Which of these 15 crystals that contain titanium has a Debye temperature of 344.0 K, within 20.0 K? I calculated the Debye temperature with PET-OMAD-S in UPET, one candidate at a time. The table below gives the mean nearest-neighbour distance of each candidate, taken from earlier calculations.

| candidate | mean nearest-neighbour distance (Å) |
|---|---|
| SrTiO3 (cubic perovskite) | 2.1060 |
| Ti2Zn3Rh3 (Fmmm) | 2.5979 |
| Ti2CuAu (P4mm) | 2.6578 |
| HfTiC2 (P4/nmm) | 2.1570 |
| Hf3TiSi2C6 (P31m) | 1.9897 |
| Ti2CuAg (P4/mmm) | 2.6784 |
| ZrHfTi2MoN5 (Cm) | 2.1208 |
| TiNbC2 (I4_1/amd) | 2.1669 |
| Ti2AlW (P4_2/mmc) | 2.5014 |
| Ti2VC3 (Immm) | 2.1017 |
| TiInCu2 (Heusler) | 2.6688 |
| Hf3TiNb2N6 (C2/m) | 2.1711 |
| TiNb2CN2 (Pm) | 2.0837 |
| TiNbSi3Ge (C2) | 2.5589 |
| TiTa2W2C5 (C2/m) | 2.1398 |

Among crystals that contain titanium, a larger mean nearest-neighbour distance has mostly gone with a lower Debye temperature in earlier results, so I let that guide which candidate to try.

For Hf3TiNb2N6, the first one I calculated, the Debye temperature is 549.0 K.

Since the result is above the target, I picked Ti2AlW, with a larger mean nearest-neighbour distance of 2.5014 Å. Its result is 369.9 K.

The linear estimate from the last two points gives a mean nearest-neighbour distance of about 2.5492 Å. Of the remaining crystals, TiNbSi3Ge comes closest at 2.5589 Å, with 590.7 K.

For TiNbSi3Ge the value went the wrong way despite its mean nearest-neighbour distance. The rule of thumb does not hold every time, and I carried on. Since the result is above the target, I picked Ti2CuAg, with a larger mean nearest-neighbour distance of 2.6784 Å. Its result is 300.4 K.

A straight line through the last two results puts the target at a mean nearest-neighbour distance of about 2.6605 Å. The nearest candidate left is Ti2CuAu (2.6578 Å), and it gives 350.9 K.

This is the crystal I was looking for, so the search ends here.